The task was to find, among 14 crystals of two elements, one whose Debye temperature was 319 K within 20 K. Candidates were calculated one at a time with PBEsol in the unnamed plane-wave code. Values of volume per atom for all candidates were already available from earlier calculations:

| candidate | structure | volume per atom (Å³) |
|---|---|---|
| Al3Rh | Cu3Au type | 14.18 |
| TaSi2 | P6_222 | 14.30 |
| V2W | cubic Laves | 13.82 |
| TaC | rock salt | 10.94 |
| W4Mo3 | I4/mmm | 15.53 |
| ScSe | NiAs type | 19.86 |
| HfB2 | P6/mmm | 9.73 |
| Si7Sn5 | P3m1 | 25.61 |
| ThMg2 | cubic Laves | 25.24 |
| Ti4Al3 | P6/mmm | 15.90 |
| NiIr3 | P4/mmm | 13.18 |
| GaIr | Pnma | 14.71 |
| Zn3Ni | Cu3Au type | 12.43 |
| LaS | rock salt | 24.46 |

The choice was guided by earlier results for crystals of two elements: a larger volume per atom mostly went with a lower Debye temperature.

For the first candidate, V2W, the Debye temperature came out as 412 K. Since the result was too high, we chose W4Mo3, with a larger volume per atom of 15.53 Å³. It gave 401 K. The value exceeded the target, so we moved to a larger volume per atom and took ScSe (19.86 Å³), which gave 396 K. The result was above the target, so LaS came next, at a larger volume per atom of 24.46 Å³. It gave 317 K. This crystal was the one sought, which ended the search.